Finding the biaxial strain in the (010) plane that gives Al4Ga3As5P2 (Cm) the wanted minimum direct gap

To find the biaxial strain in the (010) plane that brings the minimum direct gap of Al4Ga3As5P2 (Cm) to 2.332 eV, within a tolerance of 0.020 eV, a sequence of HSE06@PBE calculations was run with GPAW 26.7.0. The geometries entering these calculations stem from an earlier relaxation with PBEsol. In practice this question can only be addressed at -3, -2, -1 and 0 %, since these are the only settings at which runs are possible.

Starting at 0 %, one obtains 2.369 eV. A value that is too high at the very end of the range leaves only the settings on one side to be tried, and the search accordingly moved to −1 %, where the result was 2.322 eV.

The result is therefore close enough to the target, and the search concluded after two runs. An interpolation between the runs places the exact value of 2.332 eV at about −0.79 %.